## Tuning the volume per atom of HfMoCN (P3m1) through the biaxial strain in the (0001) plane

At which biaxial strain in the (0001) plane does the volume per atom of HfMoCN (P3m1) reach 11.409 Å³, within 0.020 Å³? Calculations with r2SCAN in VASP are used to find out. Calculations are available only at -3.6, -2.4, -1.2 and 0 %.

Run one is made at 0 % and gives 11.586 Å³.

The value so far is too high. Since stretching a crystal usually gives it more volume, the next setting is −1.2 %. It gives 11.410 Å³.

The target was 11.409 Å³. This result is within the tolerance, so no further run is needed.